Objective: find the strain along [001] under uniaxial stress at which the c-axis product of resistivity and mean free path of Ga2Au (antifluorite) reaches 11.07 ×10⁻¹⁶ Ω m², within 0.08 ×10⁻¹⁶ Ω m². Method: PBEsol calculations in the unnamed code. The accessible settings are limited to -2.4, -1.2, +1.2 and +2.4 %.

Starting at −1.2 %, the calculation gives 10.38 ×10⁻¹⁶ Ω m². This is below the target. One run does not show which direction to go, so a second run is made at +1.2 %. It gives 9.74 ×10⁻¹⁶ Ω m². By a linear estimate, the target lies at about −3.8 %. Running at the nearest available setting, −2.4 %, gives 11.11 ×10⁻¹⁶ Ω m². This satisfies the tolerance, so no further runs are needed. Total: three runs.